### Finding the pressure at which LaNiO3 (cubic perovskite) has the desired density

This search concerns LaNiO3 (cubic perovskite): which pressure brings its density to 7.46 g/cm³, within 0.02 g/cm³? Each run is a calculation with PBEsol in the unnamed code. Only the settings -2, -1, 0, 0.3, 0.7, 1.5, 3, 5, 7.5 and 10 GPa are available for runs.

The search begins at 0 GPa, with a result of 7.55 g/cm³. It is known that pressure raises the density. With the current value too high, this points to -1 GPa as the next setting, which gives 7.51 g/cm³. From a straight line through the last two points, about -2.25 GPa is expected to meet the target. The nearest setting is -2 GPa, and it gives 7.47 g/cm³. This value meets the tolerance, and no further runs are needed.